We want to find, among 8 crystals of space group R-3m that contain tellurium, one with a density of 8.1 g/cm³, give or take 0.1 g/cm³. Candidates are calculated one after another with LDA in VASP.

For every candidate, the mean atomic mass is known in advance and is listed below.

| candidate | mean atomic mass (u) |
|---|---|
| Pb2TeSe | 155 |
| Bi2TeSe2 | 141 |
| GeSb2Te4 | 118 |
| PtTe | 161 |
| Te | 128 |
| BiTe | 168 |
| GaGeTe | 90 |
| Bi2Te3 | 160 |

For crystals of space group R-3m that contain tellurium, previous results suggest that the density is usually higher when the mean atomic mass is higher. This steers the search.

We start with GeSb2Te4, which gives 6.9 g/cm³. The value falls short of the target, which points to a higher mean atomic mass. The next candidate is Te, with 128 u, giving 6.9 g/cm³. This is below the target, so we move to a crystal with a higher mean atomic mass, namely Bi2TeSe2 (141 u), which gives 8.1 g/cm³. This is the crystal we were looking for, so the search ends here.